Matching the maximum zone-centre phonon frequency without LO shift of B2SbAs (P-4m2) to a target by changing the biaxial strain in the (001) plane

At which biaxial strain in the (001) plane does the maximum zone-centre phonon frequency without LO shift of B2SbAs (P-4m2) reach 703.79 cm⁻¹, within 2.00 cm⁻¹? We answer this with LDA calculations in VASP 6.6.1. The choice of setting is limited to -2, -1, 0, +1 and +2 %.

We start at 0 %. The result is 684.05 cm⁻¹.
The result falls short of the target. With one point the direction is unknown, so we try -2 %, which gives 708.49 cm⁻¹.
The target lies between the results at -2 % and 0 %. The next run is at -1 %, between the two. It gives 696.23 cm⁻¹.
The results for -2 % and -1 % lie on either side of 703.79 cm⁻¹. The two settings are neighbours, and both results miss the tolerance. -2 % is the closest, with 708.49 cm⁻¹. A straight line between the results reaches the target at roughly -1.6 %.